Aim: among 9 crystals that contain zinc, find one with a Fermi velocity of 4.2 ×10⁵ m/s, within 0.3 ×10⁵ m/s. Candidates are calculated one by one with rSCAN in GPAW 26.7.0. Relaxation of the structures was done first, with r2SCAN. The mean atomic mass of each candidate is already known and is listed below.

\begin{tabular}{lrr}
\hline
candidate & structure & mean atomic mass (u) \\
\hline
LiMg2Zn & Heusler & 30.23 \\
Zn2Ge & antifluorite & 67.80 \\
Zn2BiBr & R-3m & 104.91 \\
ZrTaZnPt & P4mm & 133.16 \\
ZnSiN2 & P-6m2 & 30.37 \\
HfTaZnPt & P4mm & 154.97 \\
Zn2AuGe & F-43m & 100.09 \\
Zn2AsBr & R-3m & 71.40 \\
TaZn3 & Cu3Au type & 94.27 \\
\hline
\end{tabular}

Among crystals that contain zinc, a higher mean atomic mass has mostly gone with a lower Fermi velocity in earlier results. The search uses this as a guide, within crystals that contain zinc.

Starting with Zn2AsBr, the result is 7.0 ×10⁵ m/s.

That is too high, so next comes a crystal with a higher mean atomic mass: Zn2BiBr, at 104.91 u. It gives 8.5 ×10⁵ m/s.

Zn2BiBr does not follow the guide: its result is further off. Mean atomic mass alone does not decide the matter, and the search continues. Since the value is too high, HfTaZnPt is chosen for its higher mean atomic mass of 154.97 u. Its result is 4.1 ×10⁵ m/s.

This is the crystal that was looked for, so the search ends here.